### Finding the pressure at which SiO2 (P3_221) reaches a target lattice parameter c

We sought the pressure at which the lattice parameter c of SiO2 (P3_221) reaches 5.33 Å, within 0.01 Å, using PBE calculations in the unnamed plane-wave code. Within this study, runs can be made at 0, 1.5, 3 and 6 GPa and at no other setting.

We started at 3 GPa, which gives 5.40 Å.

At this stage the result was too high. It is known that pressure usually shortens the lattice parameters, so 6 GPa was chosen next, giving 5.33 Å.

No further settings were tried, as this value falls within the tolerance. The search thus required two runs.